Question: which of the 13 crystals of two elements reaches a volume per atom of 34.4 Å³, within 0.9 Å³? It is answered by calculating one candidate at a time with PBEsol in VASP 6.6.1. Known in advance is the mean atomic mass of every candidate:

\begin{tabular}{lrr}
\hline
candidate & structure & mean atomic mass (u) \\
\hline
Ag4Pt & R-3m & 125.31 \\
SrF2 & P-62m & 41.87 \\
CoNi5 & C2/m & 58.73 \\
TeSe & P4/mmm & 103.29 \\
InSe & CsCl type & 96.90 \\
MgNb3 & Cu3Au type & 75.76 \\
Al2Mo & Fmmm & 49.97 \\
ZrO2 & C2/m & 41.07 \\
CrB4 & Immm & 19.05 \\
PbTe & NiAs type & 167.40 \\
Co5Os & R32 & 80.82 \\
In2Te3 & P6\_1 & 122.49 \\
CuRh & CsCl type & 83.23 \\
\hline
\end{tabular}

Among crystals of two elements, a higher mean atomic mass has mostly gone with a larger volume per atom in earlier results, so the search uses this as a guide.

1. For SrF2, the first candidate, the calculation gives 14.4 Å³.
2. Since the value is too low, the search moves to a higher mean atomic mass. The choice is Ag4Pt (125.31 u), which gives 16.1 Å³.
3. Too low. Next is PbTe, chosen for its higher mean atomic mass of 167.40 u, and it gives 34.0 Å³.

Match found. The search is complete after three runs.